Finding the share of Ga replaced by In at which Ga6Sb5As (Cm) reaches the wanted volume per atom

The question is at which share of Ga replaced by In the volume per atom of Ga6Sb5As (Cm) reaches 35.3 Å³, within 0.3 Å³. I answer it with PET-OMat-S calculations in UPET. I can run the calculations at 0, 16.7, 50, 83.3 and 100 % and at no other settings.

The first run, at 50 %, gives 32.0 Å³. Too low so far, and one point does not show which way to move. A second run at 0 % gives 28.9 Å³.

Since the last step moves away from the target, I run 83.3 % instead and get 34.2 Å³. Since the last step goes the right way without getting there, I try 100 %, further on, and get 35.3 Å³. This lies within the tolerance, so I stop the search.